Finding the pressure that gives ZnH6C2 (P2_1/c) a set effective electron mass

We sought the pressure at which the effective electron mass of ZnH6C2 (P2_1/c) reached 0.66 mₑ to within 0.03 mₑ, using TASK calculations in VASP. All structures had first been relaxed with HSE06+D3. The available runs covered 0, 2, 4 and 8 GPa and no other settings.

The search began at 0 GPa, with a result of 1.19 mₑ.

With the first run at one end of the range and its value too high, the remaining settings all lay on one side. We ran 4 GPa next and obtained 0.86 mₑ.

Following a straight line through the previous two runs to about 6.4 GPa, we ran at the nearest setting, 8 GPa, and obtained 0.68 mₑ.

This was within the tolerance, and the search ended after three runs.